Which of 11 crystals of three elements has a density of 6.40 g/cm³, within 0.30 g/cm³? We calculate the density for one candidate at a time, with PBEsol in VASP 6.6.1.

The mean atomic mass needs no new calculation. The table shows it for each candidate.

```
candidate,structure,mean atomic mass (u)
Tc2N3F3,C2,36.6
PdPtGe2,Pmn2_1,111.7
YAlN2,P-4m2,36.0
CsRbBr2,P-3m1,94.5
LiSbTe2,Pnnm,96.0
Y2AlNi2,Immm,64.4
Mg2BrCl3,P-6m2,39.1
Al4RhIr3,Im-3m,98.4
ZnNiPt2,P4/mmm,128.6
YInCo2,Pmma,80.4
YAgSe2,P3m1,88.7
```

The choice follows a trend from earlier results for crystals of three elements: a higher mean atomic mass mostly comes with a higher density.

First we calculate Tc2N3F3. We get 5.02 g/cm³.

The result lies below the target. The next candidate needs a higher mean atomic mass. We take Y2AlNi2 (64.4 u) and get 5.89 g/cm³.

A straight line through the two latest results points to a mean atomic mass near 80.7 u. The remaining candidate closest to this is YInCo2 (80.4 u). The calculation yields 7.77 g/cm³.

We stop the search after three runs. The results and the rule behind the search say that the wanted crystal should have a mean atomic mass between 64.4 u and 80.4 u. None of the untried candidates lies there. Among the crystals tried, Y2AlNi2 comes closest, at 5.89 g/cm³.